The question is at which pressure the lattice parameter c of NaZnSb (P4/nmm) reaches 7.16 Å, within 0.01 Å. I answer it with PBEsol calculations in the unnamed code. The set of settings I can compute is fixed to 0, 1, 2 and 3 GPa, and no other setting can be checked.

I begin with a run at 0 GPa and obtain 7.40 Å. The last run left the value too high. Given that pressure usually shortens the lattice parameters, the next setting should be 2 GPa. With it I get 7.23 Å.

From a straight line through the last two results, I expect the target near 2.8 GPa. At 3 GPa, the nearest setting I can use, the result is 7.16 Å. With this the target is met, and I close the search after three runs.